# Locating, among crystals of space group P3_121, a crystal of given band gap

Among 9 crystals of space group P3_121, I looked for one with a band gap of 2.74 eV within 0.20 eV, calculating the band gap with PBE+D3(BJ) in GPAW for one candidate at a time. The crystal structures were relaxed beforehand with PBEsol. I list below the mean atomic mass of each candidate, which is known in advance.

\begin{tabular}{lr}
\hline
candidate & mean atomic mass (u) \\
\hline
AlSbO4 & 35.5 \\
AlPO4 & 20.3 \\
SnO2 & 50.2 \\
HgTe & 164.1 \\
SiO2 & 20.0 \\
HgS & 116.3 \\
GeO2 & 34.9 \\
GaAsO4 & 34.8 \\
InAsO4 & 42.3 \\
\hline
\end{tabular}

Among crystals of space group P3_121, a higher mean atomic mass has in earlier calculations mostly gone together with a smaller band gap, and I relied on this to choose the next candidate.

My first calculation was for GaAsO4, giving 3.32 eV. This is too high, so I turned to a crystal with a higher mean atomic mass: SnO2, whose mean atomic mass is 50.2 u. It gave 1.80 eV. A linear estimate from the last two results places the target near a mean atomic mass of 40.7 u. The nearest remaining candidate is InAsO4, with 42.3 u, which gave 2.50 eV. This is too low, so I turned to a crystal with a lower mean atomic mass: AlSbO4, whose mean atomic mass is 35.5 u. It gave 2.75 eV. With this result inside the tolerance, I identified this crystal as the one sought.